# Adjusting the strain along [010] under uniaxial stress to reach a set density in HfNb2CN2 (Imm2)

We sought the strain along [010] under uniaxial stress at which the density of HfNb2CN2 (Imm2) reaches 10.025 g/cm³ to within 0.020 g/cm³, using PET-MAD-S 1.6 calculations in UPET 0.3.1. Runs are available at -2.4, -1.2, 0, +1.2 and +2.4 % and at no other settings.

An initial calculation at 0 % returned 9.878 g/cm³. The value obtained so far was too low. Since stretching a crystal usually lowers its density, the next run used -1.2 %, which gave 9.955 g/cm³.

A straight line through the last two points reaches the target at about -2.3 %. The nearest available setting is -2.4 %, which gave 10.031 g/cm³. With this value inside the tolerance, the search was concluded.